The question addressed here is which of 11 crystals of space group Cm has a minimum direct gap of 1.143 eV, within 0.060 eV. The minimum direct gap is calculated with r2SCAN+rVV10 in VASP, one candidate at a time. The calculations were performed on structures relaxed beforehand with rev-vdW-DF2. The following table gives the mean atomic mass of every candidate, which is known in advance.

| candidate | mean atomic mass (u) |
|---|---|
| CdSn3O4 | 66.57 |
| GeSb2Te3Se | 111.13 |
| Sn3PbO4 | 78.42 |
| W2SeS3 | 90.47 |
| Ge2Sn2Se7S | 80.63 |
| CdSnO2 | 65.78 |
| Mo4Te7S | 109.09 |
| Sb2Te2Se | 115.54 |
| AlB3P2N2 | 18.67 |
| WMo3Te6Se2 | 116.27 |
| AlB5P2N4 | 16.58 |

In earlier results for crystals of space group Cm, the mean atomic mass and the minimum direct gap mostly move in opposite directions: a higher mean atomic mass goes with a smaller minimum direct gap. This is used to select candidates.

A first calculation for GeSb2Te3Se yields 0.247 eV.

This is too low, so a crystal with a lower mean atomic mass is taken next: CdSnO2, whose mean atomic mass is 65.78 u. It gives 1.202 eV.

The result matches the target of 1.143 eV, so this is the crystal that was looked for.